## Finding a crystal with a wanted minimum direct gap among crystals that contain germanium

Using LDA in VASP, I calculated the minimum direct gap for one candidate at a time, to find which of 15 crystals that contain germanium reaches 2.67 eV within 0.10 eV. The crystal structures had been relaxed beforehand with PBE. For all candidates the mean atomic mass was already available, as follows:

```
candidate  structure  mean atomic mass (u)
HfTiGe2O8        I-4                  41.6
GeHClO          Pmm2                  31.3
ZrHfGe2O8       Cmm2                  45.2
GeSnTeSe         R3m                  99.5
SiGeO4        P2_1/c                  27.5
Si4GeSn         Imm2                  50.6
GeTe             R3m                 100.1
GeO2          I4/mmm                  34.9
Si7Ge3            Cm                  41.4
MgGeO3          C2/c                  29.0
LiGe2BiO6     P4/mmm                  45.7
ZrTiGe2O8       Immm                  34.4
Si3Ge3N8          C2                  29.6
ZrHfGe2O8        I-4                  45.2
SiGeO4           I-4                  27.5
```

Earlier results for crystals that contain germanium show that those with a higher mean atomic mass mostly have a smaller minimum direct gap. I used this to guide the choice of candidates.

The first candidate was GeSnTeSe, for which the minimum direct gap came out as 0.40 eV.

As the value was too low, I moved to Si4GeSn, whose mean atomic mass of 50.6 u is lower. It gave 0.25 eV.

The value for Si4GeSn departed from the target rather than approaching it. The mean atomic mass therefore cannot be all that matters, but the search continued. As the value was too low, I moved to SiGeO4 (P2_1/c), whose mean atomic mass of 27.5 u is lower. It gave 2.75 eV.

This is the crystal sought. The search took three runs in total.